I want to find which of the 15 crystals of three elements reaches a minimum direct gap of 2.284 eV, within 0.080 eV. To answer this I calculate one candidate at a time with LDA in PySCF. The geometries come from an earlier relaxation with r2SCAN. I start from the mean atomic mass, which is available for all candidates:

| candidate | structure | mean atomic mass (u) |
|---|---|---|
| K3TeF | Pm-3m | 52.8 |
| CaTiO3 | cubic perovskite | 27.2 |
| Cd3SeS2 | Cmc2_1 | 80.1 |
| HfPdGe | half-Heusler | 119.2 |
| HfRhBi | half-Heusler | 163.5 |
| ZrSeO | half-Heusler | 62.1 |
| Al3InSb4 | I-42m | 85.4 |
| RbPbBr3 | cubic perovskite | 106.5 |
| Mg2TeSe | P3m1 | 63.8 |
| NbGaPt | half-Heusler | 119.2 |
| CdPbS2 | P3m1 | 95.9 |
| Zn4Se3S | P-43m | 66.3 |
| Al3InP4 | I-42m | 40.0 |
| Pb2SeS | P4/mmm | 131.4 |
| Ag3PSe4 | Pmn2_1 | 83.8 |

Earlier results for crystals of three elements show that those with a higher mean atomic mass mostly have a smaller minimum direct gap. This relation guides the choice among the candidates.

The first candidate is Cd3SeS2, with a minimum direct gap of 0.658 eV. The value lies below the target, which points to a lower mean atomic mass. The next candidate is Al3InP4, with 40.0 u, and it yields 1.656 eV. That is too low, so the next candidate should have a lower mean atomic mass. I chose CaTiO3, whose mean atomic mass is 27.2 u. It gives 2.268 eV. That matches the target of 2.284 eV, and the search ends after three runs.